### Tuning the net spin moment per atom of AlFe2B2 (Cmmm) by thickness of a film with (100) faces

For AlFe2B2 (Cmmm) I look for the thickness of a film with (100) faces that brings the net spin moment per atom to 0.73 μB within 0.01 μB. The runs are r2SCAN calculations done in VASP. Before these calculations I relaxed the crystal structures with a different method, PBEsol. The available settings are limited to 4.3, 5.8, 7.2 and 8.7 Å. No other settings can be run.

Beginning with 4.3 Å, I get 0.77 μB. I began at an extreme setting, and the value came out too high. That leaves the settings on a single side, and of these I take 5.8 Å next. The result is 0.73 μB. This result lies close enough to 0.73 μB, and the search ends after two runs.